For HfSiC2 (P3m1), the band gap is to reach 1.142 eV, within 0.008 eV. The strain along [1-100] under uniaxial stress needed for this is found with PBEsol calculations in Quantum ESPRESSO. The calculations cover only the settings -2.4, -1.6, -0.8 and 0 %.

At 0 %, the first run gives 1.202 eV.

Too high a result at the end of the range leaves only one direction open. The first run gave such a result. The next run therefore uses −1.6 %. It yields 1.083 eV.

A straight line through the last two points crosses the target at about −0.81 %. The run at −0.8 %, the nearest setting, gives 1.141 eV.

The result is close enough to the target. The search took three runs.